Finding the pressure that gives Ti2AlC (P6_3/mmc) a target change in volume per atom

At which pressure does the change in volume per atom of Ti2AlC (P6_3/mmc) reach -3.84 %, within 0.30 %? We answer this with a series of PBE calculations in the unnamed plane-wave code. Only the settings 3, 6, 9 and 12 GPa were available for the calculations, and any answer must be drawn from them.

We begin at 9 GPa, which yields -5.63 %.
The value is too low. Because one run cannot indicate the direction, a second one at 6 GPa is needed, and it gives -3.94 %.
The result falls within the tolerance, which ends the search after two runs.